The aim is to find, among 12 crystals that contain indium, a crystal whose minimum direct gap is 0.686 eV to within 0.040 eV. Each candidate is calculated in turn with PBE+D3(BJ) using GPAW.

Earlier calculations already give the volume per atom for every candidate, as listed here:

```
candidate             volume per atom (Å³)
AlInPCl (R3m)                       22.700
Ga6In6TeSe9S2 (P31m)                27.046
Ga7InSe4S4 (Cm)                     23.808
Ga3InSeS3 (P3m1)                    23.634
GaInSeS (P-3m1)                     25.212
GaInCu2S4 (I-4)                     19.876
AlGa2InS4 (P3m1)                    22.663
In8Te2Se3S3 (Pm)                    29.527
LiInPBr (R3m)                       22.706
Ga7InSe8 (P3m1)                     25.120
Ga5InTe5Se (Cm)                     29.567
Ga7InTe3Se5 (P3m1)                  27.200
```

For crystals that contain indium, earlier results show that the minimum direct gap is mostly smaller where the volume per atom is larger, so the search follows that trend.

The first candidate is Ga6In6TeSe9S2, and its minimum direct gap comes out at 0.571 eV.

That is too low, so the next candidate should have a volume per atom that is smaller: GaInSeS, with 25.212 Å³. It gives 0.640 eV.

A straight line through the last two results puts the target at a volume per atom of about 23.989 Å³. Of the remaining candidates, Ga7InSe4S4 comes closest at 23.808 Å³, and it gives 1.041 eV.

From a straight line through the last two points, the target should lie at a volume per atom of around 25.051 Å³. Ga7InSe8, at 25.120 Å³, is the closest of those left and gives 0.660 eV.

This is the one we were after, which ends the search after four runs.